The aim here is to find the strain along [001] under uniaxial stress for which ZrHf3O8 (P-42m) has a density of 9.320 g/cm³, to within 0.006 g/cm³. Calculations were carried out with UPET 0.3.1 at the PET-MAD-S 1.6 level. Runs are available at -0.5, 0, +0.5 and +1 % and at no other settings.

We began at +1 %, which yields 9.284 g/cm³. The value obtained so far is too low. Since stretching a crystal usually lowers its density, the next run was made at +0.5 %, which gives 9.321 g/cm³. This lies within the tolerance, and the search ends here. An interpolation of the results places the exact target of 9.320 g/cm³ at about +0.514 %.